Which of 9 crystals that contain rhenium has a formation energy of −0.574 eV/atom, within 0.030 eV/atom? The formation energy is calculated with rVV10 in the unnamed code, one candidate at a time.

Earlier calculations give the mean nearest-neighbour distance of each candidate:

| candidate | structure | mean nearest-neighbour distance (Å) |
|---|---|---|
| ReMoSeS3 | Pm | 2.44 |
| ReSnS4 | P-6m2 | 2.53 |
| RePBr | P-6m2 | 2.57 |
| ReMo3S8 | Imm2 | 2.42 |
| Re3WTe3Se5 | P3m1 | 2.63 |
| ReSnSe2S2 | Cm | 2.49 |
| Nb3ReSe8 | Cm | 2.60 |
| Re2TeSeS2 | P3m1 | 2.53 |
| Pt2Re2Te7Se | P3m1 | 2.73 |

The choice of candidate rests on a trend from earlier results for crystals that contain rhenium. Those with a larger mean nearest-neighbour distance mostly show a higher formation energy.

The first candidate is Re3WTe3Se5, with a formation energy of 0.025 eV/atom. Too high, so we move to a smaller mean nearest-neighbour distance. For ReSnSe2S2, with 2.49 Å, the result is −0.280 eV/atom. This is too high, so the next candidate has a smaller mean nearest-neighbour distance: ReMo3S8, at 2.42 Å. It gives −0.821 eV/atom. From a straight line through the two latest results, the target lies at a mean nearest-neighbour distance of roughly 2.45 Å. We take ReMoSeS3, with 2.44 Å, and obtain −0.580 eV/atom. That meets the tolerance. The search ends here after four runs.